Finding the thickness of a hydrogen-capped film with (11-20) faces at which Si3Ge (P3m1) reaches a target electron affinity

The aim is to find the thickness of a hydrogen-capped film with (11-20) faces at which the electron affinity of Si3Ge (P3m1) equals 3.045 eV to within 0.040 eV. I use PBEsol calculations carried out with VASP 6.6.1. The geometries come from an earlier relaxation with LDA, not from the method used for the properties. The settings available to me were 3.8, 5.8, 7.7 and 9.6 Å, and I have no results in between.

A first calculation at 7.7 Å results in 3.236 eV.

Since the result is too high and one run does not indicate the direction, I add a run at 5.8 Å, which gives 3.057 eV. I reach the target at 5.8 Å with 3.057 eV, after two runs in total.